Target: a mean nearest-neighbour distance of 2.59 Å for In5Cl9 (R-3c), within 0.01 Å. Setting varied: pressure. Method: PBEsol in VASP. Only the settings 0, 1.5, 3 and 6 GPa can be used here, so any value in between has to be judged from these runs.

At 0 GPa, the result is 2.65 Å.

The current value is too high, and pressure usually brings the atoms closer together. This points to 1.5 GPa as the next setting. The run gives 2.64 Å.

Since the last step moved toward the target without reaching it, we go further, to 6 GPa, and obtain 2.59 Å.

That meets the target within the tolerance, which ends the search after three runs.